Searching crystals of space group C2/c for a wanted band gap

We look for a band gap of 1.167 eV, to within 0.100 eV, among 13 crystals of space group C2/c, calculating the candidates one by one with WC in SIESTA 5.4.2. Earlier calculations provide the volume per atom of every candidate. We collect them in the following table.

```
candidate  volume per atom (Å³)
CaO2                      12.20
TiSiGe                    14.84
Ta2O5                     11.84
TaPO5                     12.69
BaS2                      28.62
VPO5                      11.27
MgZn2                     15.73
BaC2                      22.56
Li2PbO2                   14.63
BaSe2                     32.23
ZrSiGe                    17.13
LiNbO3                    12.08
HfSiGe                    16.67
```

Within crystals of space group C2/c, earlier results show the volumes per atom and band gaps mostly moving in opposite directions, with a larger volume per atom usually meaning a smaller band gap. This is what guides our choice. Starting with TiSiGe, we get 0.000 eV. To bring the result up, we choose VPO5, whose volume per atom is smaller at 11.27 Å³. The calculation gives 1.262 eV. With this result inside the tolerance, the search has found its crystal after two runs.